Using rev-vdW-DF2 in VASP 6.6.1, we calculated the minimum direct gap of one candidate at a time, looking among 9 crystals that contain lead for a value of 1.289 eV within 0.090 eV. Before these calculations, the crystal structures had been relaxed with PBE.

The table below listed the candidates with their mean atomic mass, which was known before the search began.

| candidate | mean atomic mass (u) |
|---|---|
| CdPbSeS (R3m) | 107.7 |
| Li2MgPbP2O8 (P-3) | 31.1 |
| CaTi2PbO6 (P4/mmm) | 43.9 |
| Hg2Pb2SeS3 (R3m) | 123.8 |
| CaSn2PbO6 (P4/mmm) | 58.1 |
| Pb2SeS (R-3m) | 131.4 |
| SrTi2PbO6 (P4/mmm) | 48.7 |
| Cs4SnPbSe6 (Cm) | 110.9 |
| CaZr2PbO6 (P4/mmm) | 52.6 |

Among crystals that contain lead, earlier results showed that the minimum direct gap was mostly smaller where the mean atomic mass was higher. The search followed this trend.

The first candidate was CaZr2PbO6, whose minimum direct gap came out as 2.836 eV. Being too high, the result led to the choice of CdPbSeS, a crystal with a higher mean atomic mass of 107.7 u, which yielded 1.132 eV. The last value fell short of the target, so CaSn2PbO6, with its lower mean atomic mass of 58.1 u, was calculated next, giving 2.091 eV. The search was closed after three runs. Based on what had been computed and on the rule that steered the choice of candidates, a mean atomic mass between 58.1 u and 107.7 u was expected for the wanted crystal. No untried candidate fell between those bounds. The result nearest to the goal was 1.132 eV, obtained for CdPbSeS.